Dependence of the band gap of Mg4CdO5 (Immm) on the pressure

For Mg4CdO5 (Immm), the pressure is varied until the calculated band gap equals 2.368 eV within 0.010 eV. All runs use PBEsol in GPAW. Calculations are available only at the settings 0, 2, 4 and 8 GPa.

Starting at 8 GPa, the calculation produces 2.474 eV. First run: extreme setting, value too high. Only the settings on one side remain, so 4 GPa comes next. Result: 2.372 eV. That result is within the tolerance, and the search is complete after two runs.